### Search over biaxial strain in the (001) plane for the in-plane stress of Nb3Ir (Pm-3n)

Calculations with r2SCAN in VASP 6.6.1 were used to find the biaxial strain in the (001) plane at which the in-plane stress of Nb3Ir (Pm-3n) came to -5.910 GPa, to within 1.000 GPa. Runs were available for -2.4, -1.2, +1.2 and +2.4 %, and only for these.

The search began at +2.4 %, which gave 10.788 GPa.

The result up to this point was too high, and more stretching needs more tensile stress. The search accordingly moved to +1.2 %, where the value was 5.701 GPa.

The straight line through the last two points crossed the target at about -1.5 %. At -1.2 %, the nearest setting, the result was -6.308 GPa.

The search ended here, since the result was within the tolerance.